Volume per atom of MgTi2O5 (Cmcm) as a function of share of Ti replaced by Sn

The share of Ti replaced by Sn is sought at which the volume per atom of MgTi2O5 (Cmcm) comes to 10.998 Å³, to within 0.090 Å³. Runs use LDA with Quantum ESPRESSO 7.5. The entries for this crystal cover 0, 25, 50, 75 and 100 % and no other settings.

The search begins at 100 % with a result of 12.738 Å³. Because the first run, at the end of the range, gave too high a value, all remaining candidates lie on one side. The next is 75 %, with a result of 12.329 Å³. Right direction, not far enough: the next run is at 50 %, giving 11.913 Å³. Continuing in the same direction, the run at 25 % gives 11.448 Å³. A linear estimate through the last two points gives about 1 %, so the next run is at 0 %. It yields 10.996 Å³. This value is close enough to 10.998 Å³, so no further runs are needed. Total: five runs.